Goal: find the strain along [001] under uniaxial stress at which the density of HfSiGe4N8 (C2/m) equals 7.06 g/cm³ to within 0.01 g/cm³. Method: PBEsol calculations in GPAW. Runs can be done at -2.25, -1.5, -0.75 and 0 %, and at no other setting.

Starting at 0 %, the calculation gives 6.98 g/cm³.

At this point the result is too low. It is known that stretching a crystal usually lowers its density. Applying this, the next setting is -1.5 %, and the run gives 7.04 g/cm³.

A linear estimate from the last two runs puts the target near -2.00 %. We use the closest available setting, -2.25 %. It gives 7.07 g/cm³.

The value is close enough to the target of 7.06 g/cm³, so no further run is needed.